This memo describes a search for the biaxial strain in the (001) plane at which SrHfTa2O8 (Cm) has a volume per atom of 13.084 Å³, with a tolerance of 0.040 Å³. The calculations use PBEsol in VASP. Only the following settings can be evaluated: -1.5, -0.75, 0, +0.75 and +1.5 %.

The first run, at 0 %, gives 13.493 Å³. At this stage the result is too high. It is known that stretching a crystal usually gives it more volume. The search therefore moves to −0.75 %, where the value is 13.293 Å³. A linear estimate from the last two runs places the target near −1.53 %. The run is therefore made at −1.5 %, the closest available setting, and gives 13.109 Å³. This satisfies the tolerance, and the search is concluded.

The runs described above are listed below in the order in which they were made.

<table>
<tr><th>strain (%)</th><th>volume per atom (Å³)</th></tr>
<tr><td>0</td><td>13.493</td></tr>
<tr><td>−0.75</td><td>13.293</td></tr>
<tr><td>−1.5</td><td>13.109</td></tr>
</table>